Target: density of Nb2AsP (Cm) at 7.453 g/cm³ ± 0.005 g/cm³. Variable: strain along [001] under uniaxial stress. Method PBEsol, program VASP. Runs are available only at -1.5, 0, +1.5 and +3 %.

Initial setting 0 %, result 7.415 g/cm³.

−1.5 % was chosen next because stretching a crystal usually lowers its density and the value so far is too low. It gives 7.450 g/cm³.

This is within the tolerance around the target of 7.453 g/cm³, so the search ends here after two runs.